We want to find the biaxial strain in the (110) plane at which PbTiO3 (P4mm) has a volume per atom of 12.588 Å³, allowing 0.010 Å³ either way. Each run is a calculation with PBEsol in VASP. Runs are available at -1.5, -1, -0.5 and 0 % and at no other settings.

Our starting point is -0.5 %, which gives 12.500 Å³.

Our current value is too low. Because stretching a crystal usually gives it more volume, the next run uses 0 %, and the result is 12.585 Å³. We are now close enough to the target of 12.588 Å³, and the search is complete after two runs.